The question considered here is which isotropic strain gives BN (wurtzite) an energy above the undeformed crystal of 51 meV/atom, to within 3 meV/atom. It is answered with PBEsol calculations carried out in the unnamed plane-wave code. The set of settings at which calculations were possible is limited to +0.6, +1.2, +1.8, +2.4 and +3 %.

The starting point is +0.6 %, for which the calculation returns 2 meV/atom. At this stage the result is too low. It is known that the energy rises as the crystal is deformed further, and the search therefore moves to +1.8 %. This setting gives 20 meV/atom. Since the last step fell short, the next run proceeds further in the same direction, to +2.4 %. It gives 34 meV/atom. The direction was correct but the step too small. A further run at +3 % yields 53 meV/atom. This value meets the target of 51 meV/atom within the tolerance, so no further runs are required.